I looked for a density of 3.7 g/cm³, within 0.4 g/cm³, among 13 crystals of space group Imm2. Each candidate was calculated in turn, using PET-OMat-S in UPET 0.3.1. The mean atomic mass is already known for every candidate. Here it is:

```
candidate   mean atomic mass (u)
BaSrRu2O6                   52.3
TiTaCo2Ru2                  91.5
RbLaAs                      99.8
AlIn2N3                     49.8
EuAl2In2                    87.1
Ti2SiGeO8                   27.0
Al2GaSbP2                   51.2
Ta5NbC3N3                   89.6
Nb2CN                       53.0
Ge9C                        66.6
Sb3N5                       54.4
Si7GeC6                     24.4
Ta2W2CN3                    98.0
```

For crystals of space group Imm2, earlier results show a clear trend. A higher mean atomic mass usually means a higher density. So I picked candidates with that in mind.

Ta2W2CN3 came first, with a result of 15.1 g/cm³.

That is too high, so I picked a crystal with a lower mean atomic mass: Si7GeC6, at 24.4 u. It gave 3.5 g/cm³.

That matches 3.7 g/cm³ within the tolerance. This is the one. It took two runs.